### Selecting a crystal with a target minimum direct gap from crystals that contain boron

We searched 11 crystals that contain boron for a crystal whose minimum direct gap equals 2.4 eV to within 0.1 eV, calculating one candidate at a time with LDA in VASP 6.6.1. All crystal structures had been relaxed with r2SCAN+D3(BJ) before these calculations.

The mean atomic mass was already known for every candidate and is listed below.

```json
[
  {"candidate": "AlGa2BN4 (Pmm2)", "mean atomic mass (u)": 29.2},
  {"candidate": "B2AsN (Amm2)", "mean atomic mass (u)": 27.6},
  {"candidate": "AlB3AsN3 (Pmm2)", "mean atomic mass (u)": 22.0},
  {"candidate": "AlBN2 (Pmm2)", "mean atomic mass (u)": 16.5},
  {"candidate": "AlB3N4 (Imm2)", "mean atomic mass (u)": 14.4},
  {"candidate": "B2PN (Amm2)", "mean atomic mass (u)": 16.7},
  {"candidate": "AlB3PN3 (Pmm2)", "mean atomic mass (u)": 16.6},
  {"candidate": "Al2GaB3N6 (P-6m2)", "mean atomic mass (u)": 20.0},
  {"candidate": "AlGa2BP4 (Pmm2)", "mean atomic mass (u)": 37.6},
  {"candidate": "AlGa2BAs4 (Pmm2)", "mean atomic mass (u)": 59.6},
  {"candidate": "AlBN2 (Imm2)", "mean atomic mass (u)": 16.5}
]
```

For crystals that contain boron, previous results indicated that a higher mean atomic mass was mostly accompanied by a smaller minimum direct gap. This trend was used to choose the next candidate.

Starting with B2PN, we obtained 1.1 eV. Since the value fell short of the target, the next candidate had a lower mean atomic mass. This was AlB3N4 (14.4 u), which gave 2.7 eV. The value was above the target. A crystal with a higher mean atomic mass, AlBN2 (Pmm2) at 16.5 u, was calculated next and yielded 2.4 eV. This crystal was therefore the one sought, and the search ended.